A target formation energy among crystals of space group P-3m1

This part records a search among 9 crystals of space group P-3m1 for a formation energy of -2.1597 eV/atom, within 0.0700 eV/atom. Each candidate was calculated on its own with PBE in VASP 6.6.1. I already had the mean atomic mass of each candidate. The list follows.

\begin{tabular}{lr}
\hline
candidate & mean atomic mass (u) \\
\hline
Dy2CoP2 & 89 \\
Dy2Fe5Ge8 & 79 \\
Cs2MnNiI6 & 114 \\
Al2GaInSe6 & 71 \\
Li4AlGa3O8 & 24 \\
Cs4PtIrF12 & 64 \\
NbBiTe2 & 139 \\
Ho3Fe2Ni & 111 \\
Rb2LiAu3 & 128 \\
\hline
\end{tabular}

Earlier results show that, among crystals of space group P-3m1, a higher mean atomic mass mostly goes with a higher formation energy. This guided which candidate I tried next. The search began with Rb2LiAu3, which gave a formation energy of -0.3458 eV/atom. To bring the value down, I turned to a crystal with a lower mean atomic mass. That was Cs4PtIrF12, at 64 u, which gave -2.1918 eV/atom. That matches the target of -2.1597 eV/atom within the tolerance, which makes this crystal the one sought. The search took two runs.